Which of 10 crystals that contain arsenic has a transverse speed of sound of 3.4 km/s, within 0.1 km/s? The transverse speed of sound is calculated with PBEsol in VASP 6.6.1, one candidate at a time. The mean nearest-neighbour distance of the candidates, from earlier calculations, is as follows.

| candidate | mean nearest-neighbour distance (Å) |
|---|---|
| MnPtAs (half-Heusler) | 2.565 |
| AlIn2As2P (Imm2) | 2.475 |
| Al2SbAs (P-6m2) | 2.691 |
| In6Sb2AsP3 (P3m1) | 2.607 |
| BaAgAs (P-6m2) | 2.895 |
| AlGa2As2P (I-4m2) | 2.412 |
| Ga4AsP3 (P-4m2) | 2.370 |
| CaMg2SbAs (P-3m1) | 2.813 |
| MgHgPb2As4 (I-4) | 2.646 |
| As3N5 (Imm2) | 1.825 |

For crystals that contain arsenic, earlier results show that mean nearest-neighbour distance and transverse speed of sound mostly move in opposite directions: a larger mean nearest-neighbour distance usually means a lower transverse speed of sound. The choice follows from this.

1. First, AlIn2As2P is calculated. The result is 2.6 km/s.
2. This is too low, so the next candidate should have a smaller mean nearest-neighbour distance: Ga4AsP3, with 2.370 Å. It gives 3.4 km/s.

This crystal meets the target of 3.4 km/s within the tolerance, so it is the one we wanted.